### Picking a crystal by Debye temperature from crystals of space group Pm

Target: a Debye temperature of 405.76 K (tolerance 10.00 K) among 12 crystals of space group Pm. I run GFN1-xTB in tblite 0.8.0 on one candidate after another. Known mean atomic mass of each candidate:

| candidate | mean atomic mass (u) |
|---|---|
| Si7SnC8 | 25.7 |
| Nb2Mo2SeS5 | 61.7 |
| AlGa5As5N | 63.7 |
| Si7Sn | 39.4 |
| In2AsP | 83.9 |
| Al3GaAs2P2 | 45.3 |
| AlGa5As5P | 65.1 |
| ZrSi5N8 | 24.6 |
| AlGaIn6P8 | 64.6 |
| Al2Ga4As3P3 | 54.2 |
| Ga3BiN4 | 59.3 |
| Si5Ge6Sn | 57.9 |

My choice follows earlier results for crystals of space group Pm, in which a higher mean atomic mass mostly came with a lower Debye temperature.

I start with ZrSi5N8: 574.27 K. Too high, so next a crystal with a higher mean atomic mass: Si7Sn, at 39.4 u. It gives 433.91 K. Taking the last two results as a straight line, the target lies at a mean atomic mass near 42.4 u, so I calculate Al3GaAs2P2 (45.3 u) next: 372.29 K. Stopping the search. The rule I followed, together with the results so far, points to a mean atomic mass between 39.4 u and 45.3 u for the crystal I am after. I have no untried candidate in that window. Of everything I computed, Si7Sn came closest, at 433.91 K.